To establish the biaxial strain in the plane normal to [001] that gives KTaO3 (cubic perovskite) a band gap of 1.99 eV (tolerance 0.01 eV), a series of PBEsol calculations was performed with the unnamed code. Runs are available at 0, +0.6, +1.2, +1.8, +2.4 and +3 % and at no other settings.

The first calculation, at 0 %, gave 2.14 eV.

An extreme setting was used for the first run, and its value exceeded the target. The remaining candidates therefore all lay to one side of it. Moving to +1.2 % gave 2.06 eV.

A straight line through the last two points reaches the target at about +2.25 %. The nearest available setting is +2.4 %, which gave 1.99 eV.

With this value inside the tolerance, the search was concluded.